### Adjusting strain along [100] under uniaxial stress to obtain a given uniaxial stress for TaNb3W4Mo4 (Cm)

Using SevenNet with SevenNet-0, I determine at which strain along [100] under uniaxial stress the uniaxial stress of TaNb3W4Mo4 (Cm) is -2.048 GPa, to within 0.300 GPa. My calculations are restricted to the settings -3, -1.5, +1.5 and +3 %, so I cannot evaluate any value in between.

Run 1 is at -1.5 %. It gives -1.474 GPa. The result so far is too high. Since more stretching needs more tensile stress, I move to -3 %, which gives -3.044 GPa. No available setting meets the tolerance. The target of -2.048 GPa lies between the results for -3 % and -1.5 %, which are neighbouring settings, but neither result is close enough. The closer of the two is -1.5 %, at -1.474 GPa. A straight line between the two results reaches -2.048 GPa at about -2.0 %.